We are looking for a crystal among 14 crystals that contain arsenic whose effective electron mass is 0.297 mₑ to within 0.010 mₑ. The effective electron mass is calculated for one candidate after another, using r2SCAN+rVV10 in the unnamed plane-wave code.

The table below lists the band gap for each candidate, taken from earlier calculations.

| candidate | band gap (eV) |
|---|---|
| Ga6AsN5 (R32) | 0.405 |
| In4SbAsP2 (I-42m) | 0.363 |
| BAs (zinc blende) | 1.336 |
| AlGa5As6 (R3) | 1.126 |
| Al2GaAs3 (Cmc2_1) | 1.635 |
| SnAsBr (P3m1) | 0.509 |
| Al2AsP (P3m1) | 1.627 |
| Al2GaSbAs2 (P3m1) | 0.313 |
| AlGaSbAs (R3m) | 0.785 |
| Al2In4As5P (P3m1) | 0.856 |
| Ga2B2AsN3 (Pmm2) | 1.248 |
| Al4SbAsP2 (I-42m) | 1.196 |
| Ga4SbAsP2 (I-42m) | 1.001 |
| Al4As3P (Amm2) | 1.602 |

Among crystals that contain arsenic, earlier results show that the effective electron mass is mostly larger when the band gap is larger. This guided which candidate we tried.

Our first choice is Al2AsP, with a calculated effective electron mass of 0.320 mₑ. The result is above the target. Following the rule of thumb, we turn to a smaller band gap and try Al4As3P (1.602 eV), which gives 0.301 mₑ. This is the crystal we were looking for, so the search ends here after two runs.